**Band gap as a selection criterion within crystals that contain lutetium**

This section describes a search among 11 crystals that contain lutetium for a band gap of 4.308 eV, within a tolerance of 0.200 eV. Each candidate was calculated in turn with PBE as implemented in CP2K. The geometries entering these calculations come from a prior relaxation with PBEsol.

Before the search, the mean atomic mass of each candidate was already available. It is listed below.

```
candidate	structure	mean atomic mass (u)
La2LuAlO6	Pm	57.58
LuNiSb	half-Heusler	118.47
LuPO4	I4_1/amd	44.99
CsLuHf2O6	Pmm2	76.09
LuNbO4	Cmmm	55.31
LuS	rock salt	103.52
LuYAl2O6	R32	41.38
LuF3	P-3m1	57.99
LuGaO3	C2/m	58.54
KLuHf2O6	Pmm2	66.70
LuY3O6	R3	53.77
```

The choice is guided by earlier results for crystals that contain lutetium: those with a higher mean atomic mass mostly have a smaller band gap.

1. A first calculation for LuS gives 0.000 eV.
2. This is below the target, so we turned to LuNbO4, whose mean atomic mass of 55.31 u is lower. Its result is 2.258 eV.
3. The result falls short of the target, which points to a crystal with a lower mean atomic mass. For LuYAl2O6, with 41.38 u, the value is 5.354 eV.
4. Fitting a straight line to the last two results gives a mean atomic mass of about 46.09 u for the target. The next candidate is LuPO4 (44.99 u), the nearest one remaining, which gives 6.067 eV.
5. For LuPO4, the value moved away from the target instead of toward it. Clearly the mean atomic mass is not the only factor, but the search goes on. Since the result is too high, we moved to a higher mean atomic mass and calculated LuY3O6 (53.77 u), obtaining 4.493 eV.

With this result, the crystal is identified after five runs.